We search 8 crystals of space group Pmmm for a net spin moment per atom of 1.387 μB within 0.050 μB, computing one candidate at a time with LDA in VASP. A separate PBE relaxation fixed the crystal structures before this step. For each candidate we already know the density of states near the Fermi level from previous calculations, as the table shows.

| candidate | DOS within 0.2 eV of the Fermi level (states/eV per atom) |
|---|---|
| Fe2Co3Ni3 | 0.9 |
| MnNiPdPt | 1.1 |
| HfVGa4 | 0.6 |
| VMnB4 | 0.4 |
| MnFeNiPd | 1.2 |
| Fe3Ni3Si2 | 0.8 |
| MnCoNiPd | 1.4 |
| FeCoPd2 | 1.1 |

The choice follows a trend from earlier results for crystals of space group Pmmm. Where the density of states near the Fermi level is higher, the net spin moment per atom is mostly larger as well.

The first candidate is VMnB4, and its net spin moment per atom comes out as 0.240 μB. To raise the value, you take MnNiPdPt, with a higher density of states near the Fermi level (1.1 states/eV per atom), and obtain 1.126 μB. The last two points suggest, on a straight line, a density of states near the Fermi level of roughly 1.3 states/eV per atom. Among the remaining crystals MnCoNiPd is closest, at 1.4 states/eV per atom. Its result is 1.386 μB. The value is close enough to 1.387 μB, so this crystal is the answer.